Selecting one of the hafnium-doped crystals by its substitution energy

The problem is to find which of 11 hafnium-doped crystals has a substitution energy of -1.5 eV, within 0.1 eV. The substitution energy is calculated with LDA in VASP 6.6.1, for one candidate at a time. We begin from the values of change in volume per atom found in earlier calculations, which are given for each candidate in the table.

| candidate | crystal structure | defect | change in volume (%) |
|---|---|---|---|
| ZrTi3Si4 | Pm | Hf-doped, cell of 32 atoms | -0.29 |
| Sc2VN3 | P-3m1 | Hf-doped, cell of 24 atoms | 3.17 |
| BaZrO3 | cubic perovskite | Hf-doped, cell of 40 atoms | -0.30 |
| TaNbVN3 | P3m1 | Hf-doped, cell of 24 atoms | 0.63 |
| TiTaCo6 | P4/mmm | Hf-doped, cell of 32 atoms | 0.52 |
| SrTiO3 | cubic perovskite | Hf-doped, cell of 40 atoms | 2.15 |
| NbAl3 | I4/mmm | Hf-doped, cell of 36 atoms | 0.86 |
| Y2Ni2SiTe | R3m | Hf-doped, cell of 24 atoms | -1.34 |
| YSc2N3 | P-3m1 | Hf-doped, cell of 24 atoms | -0.20 |
| TiCr2 | cubic Laves | Hf-doped, cell of 24 atoms | 1.36 |
| Mg2TiGeO6 | R3 | Hf-doped, cell of 40 atoms | 1.41 |

The choice is guided by a tendency seen in earlier results for hafnium-doped crystals: a larger change in volume per atom mostly goes with a lower substitution energy.

1. The search starts at Hf-doped NbAl3, whose calculated substitution energy is 0.2 eV.
2. The result exceeds the target. We therefore turn to Hf-doped Sc2VN3, whose change in volume per atom is larger at 3.17 %, and obtain -1.5 eV.

This meets the requirement, and the search is complete after two runs.